**Finding the thickness of a film with (110) faces at which AlP (zinc blende) reaches a target ionisation energy**

The question is at which thickness of a film with (110) faces the ionisation energy of AlP (zinc blende) reaches 5.727 eV, within 0.004 eV. We answer it with PBEsol calculations in the unnamed code. Any run has to use one of 3.9, 7.7, 11.6 and 15.5 Å. Settings in between are not available.

We start at 7.7 Å and get 5.789 eV. This is above the target, and one run is not enough to know which way to move. At 3.9 Å the result is 6.062 eV.

The result moved away from the target, so the next run is at 11.6 Å, the other way: 5.738 eV. Right direction, too short a step. At 15.5 Å, further on, we get 5.729 eV. That lands within the tolerance around the target 5.727 eV, and we stop.